LaTi2BiO6 (P4/mmm): reaching a set lattice parameter a by adjusting pressure

This part concerns LaTi2BiO6 (P4/mmm). Using PBEsol calculations in VASP, I search for the pressure at which its lattice parameter a is 3.8446 Å, give or take 0.0040 Å. For this question I am limited to the settings 0, 4, 8 and 12 GPa, and I cannot place runs between them.

My first calculation was at 0 GPa. The result is 3.9062 Å. The value so far was too high. Since pressure usually shortens the lattice parameters, I moved to 8 GPa, on the side this points to, and obtained 3.8582 Å. On a linear estimate through the last two runs, the target lies at about 10.3 GPa. I used 12 GPa, the nearest available, and obtained 3.8370 Å. I found no setting that works. The target of 3.8446 Å falls between the results for 8 GPa and 12 GPa, and there is no available setting between these two. Both results miss the tolerance. The closest is 12 GPa, at 3.8370 Å. Interpolating linearly, I estimate that the target would be reached at about 10.6 GPa.